# Screening crystals of space group P4/mmm for a chosen bulk modulus

With PBE in the unnamed code, the bulk modulus of 12 crystals of space group P4/mmm is calculated in turn to find one within 6.00 GPa of 194.86 GPa.

The volume per atom of the candidates, taken from earlier calculations, is listed below.

```
candidate   volume per atom (Å³)
BaLaNi2O6                   11.7
NaSc2AgTe4                  26.9
Eu2TeS                      30.4
Sn2AsP                      23.2
BeHgS2                      17.9
HfAl2SnO6                   10.3
InFe2Co                     13.7
InNi2Ag                     14.8
ZnFe2Co                     12.0
Hf3NbO8                     10.9
SrCaNb2O6                   13.2
TaAlCo2                     12.9
```

For crystals of space group P4/mmm, earlier results link a larger volume per atom to lower values of bulk modulus in most cases, which guides the choice of candidate. The first candidate is Sn2AsP, with a bulk modulus of 68.14 GPa. The value is too low, so HfAl2SnO6 is tried next for its smaller volume per atom of 10.3 Å³. It gives 192.49 GPa. This is the crystal that was looked for, and the search ends.